Calculations with PBEsol in VASP are used to track down the share of Ba replaced by Li at which the mean nearest-neighbour distance of Ba (bcc) comes to 3.7720 Å, allowing a margin of 0.0600 Å. Because runs can only be performed at 0, 25, 50, 75 and 100 %, the question comes down to choosing among these settings.

A first calculation at 0 % yields 4.2270 Å. The search began at the edge of the range, where the result turned out too high. That narrowed the options to settings on one side only, and the following run, with 50 %, gives 3.7480 Å. This is within the tolerance of the target value, so no further runs are needed.